The aim is to find the biaxial strain in the (001) plane at which the volume per atom of NiPd2PtGe4 (Pm) equals 15.83 Å³ to within 0.01 Å³. Calculations were performed with PET-OMat-S in UPET 0.3.1. Calculations are available only at -2.25, -1.5, -0.75 and 0 %.

The search starts at 0 %, with a result of 16.01 Å³. Because stretching a crystal usually gives it more volume and the present value is too high, setting -0.75 % was taken next. It gave 15.91 Å³. A linear estimate based on the last two runs gives about -1.35 %. Of the available settings, -1.5 % is closest. It yields 15.83 Å³. With this result inside the tolerance, the search is complete. It required three runs.

Table of all runs, in order of execution:

| strain (%) | volume per atom (Å³) |
|---|---|
| 0 | 16.01 |
| -0.75 | 15.91 |
| -1.5 | 15.83 |